# How to search crystals of space group I-4m2 for a target minimum direct gap

Our goal is a crystal with a minimum direct gap of 1.02 eV, within 0.20 eV, chosen from 13 crystals of space group I-4m2. The calculations use LDA in Quantum ESPRESSO, and we run them for one candidate at a time. These calculations did not relax the structures themselves. The structures had already been relaxed with r2SCAN.

We already know the mean atomic mass of every candidate. It is shown in the table below.

```
candidate   mean atomic mass (u)
KAlF4                       23.7
ScTaSiGeO8                  37.9
Hf2SiGeO8                   48.8
Sc3Ge2N3O4                  32.2
Al2GaSb3                    81.5
Y2H2C                       38.4
KScF4                       26.7
Sc2AlInN4                   36.0
KScAg4O4                    58.0
Ti2SiGeO8                   27.0
Al2BSb3                     71.7
Al2InSb3                    89.0
Zr2SiGeO8                   34.3
```

When we choose among the candidates, a pattern from earlier results helps. In crystals of space group I-4m2, those with a higher mean atomic mass mostly have a smaller minimum direct gap.

To begin, we calculate Zr2SiGeO8 and obtain a minimum direct gap of 4.84 eV.

The result is above the target. Moving to a higher mean atomic mass leads to Al2BSb3, whose mean atomic mass is 71.7 u. The calculation gives 0.15 eV.

Joining the last two results with a straight line points to a mean atomic mass near 64.8 u. We choose KScAg4O4, whose mean atomic mass of 58.0 u is closest, and get 1.07 eV.

We can stop here: this crystal meets the target of 1.02 eV.